Sought: the biaxial strain in its plane at which MoTeSe (single layer) has a band gap of 1.227 eV, within 0.007 eV. Calculated with PBE in GPAW. The available settings are limited to 0, +0.5, +1 and +1.5 %.

At 0 % the result is 1.272 eV. Run one, at the limit of the range, gave too high a value, which leaves the settings on one side. Of these, +1 % is next and yields 1.185 eV.

The last two runs, joined by a straight line, put the target at about +0.52 %. The run at +0.5 %, nearest available, gives 1.228 eV. This meets the target within the tolerance. The search ends after three runs.